This section searches 12 crystals that contain carbon for a crystal with a basal-plane product of resistivity and mean free path of 7.544 ×10⁻¹⁶ Ω m², allowing a deviation of 0.400 ×10⁻¹⁶ Ω m². Calculations with r2SCAN in the unnamed code are carried out for one candidate after another. Earlier calculations give the volume per atom of each candidate, as listed in the following table.

| candidate | volume per atom (Å³) |
|---|---|
| Zr2TaC2N (P3m1) | 12.1 |
| Nb2SiC (P-6m2) | 13.9 |
| NbAlC (R3m) | 12.6 |
| Zr2C (R-3m) | 17.3 |
| TiVC2 (R-3m) | 9.5 |
| Nb2VCN2 (I4/mmm) | 10.4 |
| Zr2TiC3 (P-3m1) | 12.1 |
| TiNb2C3 (P-3m1) | 10.9 |
| TiTa2CN2 (P-6m2) | 10.7 |
| TaMo2CN2 (P3m1) | 10.4 |
| ScC2 (P6/mmm) | 8.4 |
| Hf2TiC2N (P-3m1) | 11.5 |

In earlier results for crystals that contain carbon, those with a larger volume per atom mostly had a larger basal-plane product of resistivity and mean free path. The search relies on this trend when choosing candidates.

1. The first candidate is TiNb2C3, whose basal-plane product of resistivity and mean free path comes out as 9.450 ×10⁻¹⁶ Ω m².
2. The value exceeds the target. The next choice is Nb2VCN2, which has a smaller volume per atom of 10.4 Å³, and the calculation gives 4.711 ×10⁻¹⁶ Ω m².
3. The result lies below the target, so the search turns to TiTa2CN2, whose volume per atom of 10.7 Å³ is larger. Its calculated value is 7.554 ×10⁻¹⁶ Ω m².

That result is within the tolerance, so this is the crystal that was sought.